Using SIESTA and LDA, we search for the pressure at which Mg5PbSe3S3 (Cm) reaches a minimum direct gap of 2.451 eV within 0.020 eV. Calculations are available only at the following settings: 0, 2, 4 and 8 GPa.

A first calculation at 0 GPa returns 2.483 eV. Here the first result is too high, and it came from an extreme setting. That leaves settings on one side only. Taking 4 GPa next, we obtain 2.289 eV. With the target between the values for 0 GPa and 4 GPa, we choose 2 GPa in between and find 2.438 eV. We have reached the target of 2.451 eV within the tolerance, so we stop.